For a set of 14 films with (311) faces, the task is to find one with a surface energy of 0.74 J/m², within 0.09 J/m². Candidates are calculated one by one with PBEsol in VASP. The mean nearest-neighbour distance of each candidate is known from earlier calculations and is listed in the table below.

| candidate | crystal structure | film | mean nearest-neighbour distance (Å) |
|---|---|---|---|
| CoSi2(311) | fluorite | 6.4 Å | 2.2778 |
| Ni(311) | fcc | 9.4 Å | 2.3929 |
| Co(311) | fcc | 10.4 Å | 2.3866 |
| Au(311) | fcc | 6.2 Å | 2.7748 |
| La(311) | fcc | 10.8 Å | 3.5055 |
| Cu(311) | fcc | 10.7 Å | 2.4732 |
| NiCu2(311) | fluorite | 11.4 Å | 2.3101 |
| Li2Te(311) | antifluorite | 11.8 Å | 2.6669 |
| NiSi2(311) | fluorite | 8.1 Å | 2.2886 |
| Mg(311) | fcc | 9.5 Å | 3.1175 |
| Al2Pd(311) | antifluorite | 5.3 Å | 2.4738 |
| Al(311) | fcc | 10.9 Å | 2.8123 |
| Na2Te(311) | antifluorite | 8.7 Å | 2.9336 |
| Sr(311) | bcc | 8.0 Å | 3.9608 |

The next candidate was chosen using a trend from earlier results for films with (311) faces: a larger mean nearest-neighbour distance mostly goes with a lower surface energy.

The first candidate is Sr(311), and its surface energy comes out as 0.46 J/m². Since the value is too low, the next candidate is Mg(311), with a smaller mean nearest-neighbour distance of 3.1175 Å. Its result is 0.80 J/m². This is within the tolerance, and the search ended after two runs with this crystal.